Tuning the volume per atom of Cu2ZnSnS4 (I-42m) through the strain along [100] under uniaxial stress

We want the strain along [100] under uniaxial stress at which Cu2ZnSnS4 (I-42m) has a volume per atom of 19.600 Å³, give or take 0.005 Å³. To find it we run r2SCAN+D3(BJ)-ATM calculations with the unnamed plane-wave code. Keep in mind, though, that runs are possible at 0, +0.75, +1.5 and +2.25 % and nowhere in between.

Beginning at 0 %, the result is 19.570 Å³. The value so far is too low, and since stretching a crystal usually gives it more volume, the next setting to try is +0.75 %, which gives 19.601 Å³. So we have hit the target of 19.600 Å³ within the tolerance, and it took two runs in total. Between the runs, an interpolation puts the exact value of 19.600 Å³ at about +0.726 %.